Finding the strain along [11-20] under uniaxial stress that gives TiSn3S8 (R-3m) the wanted band gap

To find the strain along [11-20] under uniaxial stress that brings the band gap of TiSn3S8 (R-3m) to 0.42 eV, within a tolerance of 0.01 eV, a sequence of PBEsol calculations was run with VASP. Calculations are available only at 0, +1, +2 and +3 %, so the answer has to be drawn from these settings.

The first run, at 0 %, gives 0.44 eV. A value that is too high at the very end of the range leaves only the settings on one side to be tried, and the search accordingly moved to +2 %, where the result was 0.39 eV. A linear estimate based on the two latest runs gives roughly +0.8 %, and the calculation at the closest available setting, +1 %, returns 0.42 eV. The result is therefore close enough to the target, and the search concluded after three runs.